**Sifting through crystals of three elements in pursuit of a given estimated Vickers hardness**

Here the search runs over 12 crystals of three elements: the aim is an estimated Vickers hardness of 7.7 GPa, within 0.6 GPa, and each candidate is calculated on its own with SevenNet-l3i5 in SevenNet.

The table that follows sets out the bulk modulus for each candidate, taken from earlier calculations.

| candidate | structure | bulk modulus (GPa) |
|---|---|---|
| Ga3In2Sb5 | C2 | 31 |
| AlIn5P6 | Cm | 63 |
| In4Sb3P | P-4m2 | 41 |
| In4AsP3 | P-43m | 57 |
| AlB2P3 | Imm2 | 152 |
| Si6GeSn5 | P31m | 49 |
| Al6As5P | P3m1 | 68 |
| AlB3P4 | P-43m | 187 |
| AlIn3N4 | Pm | 142 |
| Al5GaN6 | P31m | 192 |
| B5As4P | R3m | 130 |
| Si7GeC8 | R3m | 205 |

Among crystals of three elements, a higher bulk modulus has usually gone hand in hand with a higher estimated Vickers hardness. That pattern steers the search.

The search opens with In4Sb3P, and the result is 2.4 GPa.

Too low, so we turn to a higher bulk modulus, choosing Al6As5P (68 GPa), which gives 4.9 GPa.

To bring the value up, the next choice has a higher bulk modulus: B5As4P, at 130 GPa, giving 9.6 GPa.

So the search stops short. Taken together with the rule that has guided it, the results so far place the wanted bulk modulus between 68 GPa and 130 GPa, and not one of the candidates left to try lies there. Of everything calculated, B5As4P came nearest, with 9.6 GPa.